**HfSnS4 (P3m1): locating the biaxial strain in the (0001) plane that yields a chosen effective electron mass**

The aim is to find the biaxial strain in the (0001) plane that brings the effective electron mass of HfSnS4 (P3m1) to 0.59 mₑ, within a tolerance of 0.01 mₑ. The calculations are carried out with PBE in ABINIT. The geometries were not relaxed in these calculations but taken from an earlier relaxation with PBE+D3(BJ). The accessible settings are limited to -2, -1, 0, +1 and +2 %, and the answer is therefore confined to these values.

At 0 %, the result was 0.55 mₑ. As the value is too low and the direction is not yet known, a second point was calculated at +2 %. The result was 0.59 mₑ. This result falls within the accepted tolerance around the target of 0.59 mₑ. No further setting was tested.